An electron affinity of 3.725 eV is wanted, within 0.070 eV. The candidates are 9 films with (101) faces. Each is calculated in turn, with PBEsol in VASP 6.6.1. For each candidate, band gap has already been calculated. The results are given in the table.

```
candidate         crystal structure                    film  band gap (eV)
InTe(101)                    I4/mcm                   8.1 Å          0.201
Bi2SeO2(101)                 I4/mmm                  11.1 Å          1.314
KAlTe2(101)                  I4/mcm                  10.7 Å          1.897
Hf3Se2O4(101)                     –  9 Å, Se at the surface          1.308
HfO2(101)                  P4_2/nmc                  14.6 Å          4.142
BaZn2AsP(101)                     –   8 Å, P at the surface          0.683
NaMgSb(101)                  P4/nmm                  11.8 Å          0.521
RbIn3Au2Te6(101)                  –  8 Å, Au at the surface          1.178
Pt3S2O(101)                       –   9 Å, O at the surface          0.267
```

For films with (101) faces, earlier results indicate that a larger band gap mostly goes with a smaller electron affinity. The candidates are chosen with this in mind.

1. For KAlTe2(101), taken first, an electron affinity of 2.888 eV is found.
2. The result is too low. A smaller band gap is therefore sought. Pt3S2O(101) is chosen (0.267 eV), and it gives 5.049 eV.
3. The target is placed at a band gap of about 1.266 eV by a straight line. The nearest candidate left is Hf3Se2O4(101), with 1.308 eV. It gives 4.519 eV.
4. This is too high. So a crystal with a larger band gap is taken next: Bi2SeO2(101), with 1.314 eV. It gives 3.285 eV.

Among the untried candidates, none has a band gap between 1.308 eV and 1.314 eV. This interval is where the wanted crystal is expected, given the results so far and the search rule. The search is therefore ended without a hit. The closest value was 3.285 eV, for Bi2SeO2(101).